### Looking through crystals of space group R3m for a given minimum direct gap

We have 11 crystals of space group R3m and want one whose minimum direct gap is 1.5 eV, give or take 0.1 eV. We calculate the minimum direct gap for one candidate after another with PBE in Quantum ESPRESSO 7.5. The table below collects the mean nearest-neighbour distance of each candidate, as earlier calculations give it.

| candidate | mean nearest-neighbour distance (Å) |
|---|---|
| KClO3 | 1.79 |
| ScGa2InN4 | 2.20 |
| Zn5Te2Se2S | 2.48 |
| Y2Sc2InN5 | 2.34 |
| BaZrHfSnO6 | 2.17 |
| Na2ZrAlBO6 | 1.78 |
| Al2Ga3As3P2 | 2.43 |
| MgZnSe2 | 2.51 |
| Ca3SiO5 | 1.97 |
| MgHfZn3O6 | 2.03 |
| TiGe2SnO6 | 1.96 |

Among crystals of space group R3m, a larger mean nearest-neighbour distance mostly goes with a smaller minimum direct gap, judging by earlier results. That guides our choice here. We begin with Zn5Te2Se2S and get 0.4 eV. Since we're below the target, we try ScGa2InN4, with its smaller mean nearest-neighbour distance of 2.20 Å. It gives 1.6 eV. This crystal meets 1.5 eV, and we need to look no further.